Target: a mean nearest-neighbour distance of 2.599 Å for VAl3 (I4/mmm), to within 0.006 Å, by varying the pressure. Calculations were done with r2SCAN in the unnamed code. Only 0, 3, 6 and 12 GPa can be used as settings for the runs.

The first run, at 0 GPa, gives 2.647 Å. So far the result is too high, and pressure usually brings the atoms closer together. That points to 6 GPa, which gives 2.611 Å. Right direction, not far enough: the run at 12 GPa yields 2.580 Å. Neither 6 GPa nor 12 GPa gets within the tolerance of the target, although 2.599 Å lies between their results and the two settings are neighbours. The nearer is 6 GPa, giving 2.611 Å. Interpolating linearly gives about 8.3 GPa.